## Which biaxial strain in the (001) plane gives InSb (rock salt) the wanted mean nearest-neighbour distance

Finding the biaxial strain in the (001) plane at which the mean nearest-neighbour distance of InSb (rock salt) is 3.0541 Å, within 0.0010 Å, took several SevenNet-l3i5 calculations in SevenNet 0.13.0, which I describe below. I should add that I can only run the calculations at 0, +0.5, +1 and +1.5 % and at nothing in between.

At 0 %, the first calculation came out at 3.0717 Å. Because the run at the end of the range already gave too high a value, the remaining candidates all lay on one side of it. Of those, +0.5 % was next, and it gave 3.0627 Å. A linear estimate from the last two runs gives roughly +0.98 %, and since +1 % is the nearest available setting, I ran that and obtained 3.0539 Å. Since this lies within the tolerance, the search was complete after three runs.

Below is the full list of those runs, kept in the order in which they were made.

| strain (%) | mean nearest-neighbour distance (Å) |
|---|---|
| 0 | 3.0717 |
| 0.5 | 3.0627 |
| 1 | 3.0539 |